## Searching crystals with the spinel structure for a target minimum optical phonon frequency

Which of these 8 crystals with the spinel structure comes to a minimum optical phonon frequency of 119.58 cm⁻¹, within 1.00 cm⁻¹? Each is calculated in turn with SevenNet-0+D3(BJ) using SevenNet. The table below gives the known mean atomic mass of every candidate.

\begin{tabular}{lr}
\hline
candidate & mean atomic mass (u) \\
\hline
Zn2PbO4 & 57.4 \\
Al2HgS4 & 54.7 \\
ZnAl2S4 & 35.4 \\
MgAl2S4 & 29.5 \\
HfZn2O4 & 53.3 \\
Sc2CdO4 & 38.0 \\
Al2CdS4 & 42.1 \\
ZnGa2O4 & 38.4 \\
\hline
\end{tabular}

Earlier results for crystals with the spinel structure show that those with a higher mean atomic mass mostly have a lower minimum optical phonon frequency. This guides the choice among the candidates.

1. First comes Zn2PbO4, whose minimum optical phonon frequency is 89.79 cm⁻¹.
2. Since the value falls short of the target, ZnGa2O4 follows, with a lower mean atomic mass of 38.4 u. It yields 114.76 cm⁻¹.
3. A straight line through the last two results puts the target at a mean atomic mass of about 34.7 u. Of the remaining candidates, ZnAl2S4 comes nearest, with 35.4 u, and it gives 113.80 cm⁻¹.
4. The calculation for ZnAl2S4 moved away from the target. The mean atomic mass is therefore not the only guide, but the search goes on. Since the value falls short of the target, MgAl2S4 follows, with a lower mean atomic mass of 29.5 u. It yields 119.22 cm⁻¹.

The search stops here, since this crystal meets the requirement. It took four runs.